The task is to find, among 10 crystals that contain platinum, one with a maximum atomic spin moment of 3.72 μB ± 0.07 μB. The candidates are calculated one after another with PBE in FLEUR MaX-R8.1. The structures used here come from an earlier relaxation with PBEsol. Earlier calculations give the following values of density of states near the Fermi level for the candidates.

| candidate | DOS within 0.2 eV of the Fermi level (states/eV per atom) |
|---|---|
| FeNi2Pt (Pmmm) | 1.0 |
| MnPtSb (half-Heusler) | 0.3 |
| MnAl2CoPt4 (R-3m) | 0.8 |
| Co2Ni4PdPt (Pmmm) | 1.4 |
| Mn2NiPt (P4/mmm) | 0.7 |
| Co2PtRh (R-3m) | 1.2 |
| CoPt (WC type) | 1.0 |
| MnFeNi5Pt (Pmmm) | 0.7 |
| Co3Ni3Pt (R3m) | 1.2 |
| CoNiCuPt (Pmmm) | 1.3 |

For crystals that contain platinum, earlier results suggest that a higher density of states near the Fermi level usually comes with a smaller maximum atomic spin moment, so the choice follows that trend. The search begins with MnAl2CoPt4, and the result is 3.63 μB. The last value is too low. Choosing a lower density of states near the Fermi level leads to Mn2NiPt, with a density of states near the Fermi level of 0.7 states/eV per atom, which gives 3.49 μB. The result for Mn2NiPt moved away from the target, contrary to the rule of thumb. The density of states near the Fermi level is therefore not all that determines the result. The search continues. Since the value falls short of the target, we turn to a crystal with a lower density of states near the Fermi level, MnPtSb (0.3 states/eV per atom). Its result is 3.77 μB. The search ends here after three runs: this crystal meets the target.